Tuning the density of SnPbO3 (cubic perovskite) by pressure

The question is which pressure gives SnPbO3 (cubic perovskite) a density of 9.068 g/cm³, within 0.020 g/cm³. It was answered by calculations with PBE in Quantum ESPRESSO. Calculations are available only at the following settings: 0, 2, 4 and 8 GPa.

A first calculation at 2 GPa yields 8.966 g/cm³. The value so far is too low. Since pressure raises the density, the next setting to try is 8 GPa, which gives 9.290 g/cm³.

From the last two runs, a linear estimate places the target at about 3.9 GPa. At 4 GPa, the closest available setting, the result is 9.079 g/cm³. That meets the target within the tolerance, which ends the search after three runs.

The following table gathers the runs described above, listed in the sequence in which they were made.

```
pressure (GPa),density (g/cm³)
2,8.966
8,9.290
4,9.079
```